Which share of S replaced by Te gives Cu2SeS (P3m1) a formation energy of -0.05 eV/atom, within 0.01 eV/atom, is the question here, and calculations with PBEsol in VASP settle it. Runs are available at 0, 33.3, 66.7 and 100 % and at no other settings.

At 0 %, the first calculation yields -0.15 eV/atom. With the first run at the edge of the range and its value too low, every remaining candidate lies on one side. The search turns to 33.3 % and obtains -0.10 eV/atom.

The linear estimate from the last two runs points to about 67 %. We run the nearest available setting, 66.7 %, and obtain -0.08 eV/atom. The direction is right, but the step falls short. At 100 %, further along, we obtain -0.05 eV/atom. The value now falls within the tolerance, which ends the search after four runs.